Among 9 tin-doped crystals, one is sought with a substitution energy of 7.007 eV, within 0.100 eV. Since each substitution energy must be calculated with PBE in CP2K, the candidates are taken one by one. The table below lists the distance to the site's neighbours of every candidate, taken from earlier calculations.

```json
[
  {"candidate": "Al3As2P", "crystal structure": "I-4m2", "defect": "Sn-doped, cell of 30 atoms", "mean distance to neighbours (Å)": 2.67},
  {"candidate": "AlInCdO4", "crystal structure": "R3m", "defect": "Sn-doped, cell of 28 atoms", "mean distance to neighbours (Å)": 2.08},
  {"candidate": "K2NbSbO6", "crystal structure": "Fm-3m", "defect": "Sn-doped, cell of 40 atoms", "mean distance to neighbours (Å)": 2.08},
  {"candidate": "Al2SbP", "crystal structure": "R3m", "defect": "Sn-doped, cell of 28 atoms", "mean distance to neighbours (Å)": 2.62},
  {"candidate": "La4BiSb3", "crystal structure": "Pm-3m", "defect": "Sn-doped, cell of 32 atoms", "mean distance to neighbours (Å)": 3.29},
  {"candidate": "RuAs2", "crystal structure": "Pnnm", "defect": "Sn-doped, cell of 24 atoms", "mean distance to neighbours (Å)": 2.65},
  {"candidate": "GaInSbAs", "crystal structure": "P3m1", "defect": "Sn-doped, cell of 36 atoms", "mean distance to neighbours (Å)": 2.71},
  {"candidate": "LaPtSb", "crystal structure": "half-Heusler", "defect": "Sn-doped, cell of 24 atoms", "mean distance to neighbours (Å)": 2.96},
  {"candidate": "Al2Cu", "crystal structure": "P-3m1", "defect": "Sn-doped, cell of 27 atoms", "mean distance to neighbours (Å)": 2.92}
]
```

In earlier results for tin-doped crystals, the distance to the site's neighbours and the substitution energy mostly move in opposite directions: a larger distance to the site's neighbours goes with a lower substitution energy. This is used to select the next candidate.

1. Starting with Sn-doped RuAs2, the substitution energy is found to be 1.274 eV.
2. The result falls short of the target. The next candidate therefore has a smaller distance to the site's neighbours: Sn-doped K2NbSbO6 (2.08 Å), which gives 7.021 eV.

This agrees with the target of 7.007 eV within the tolerance, which identifies the crystal sought after two runs.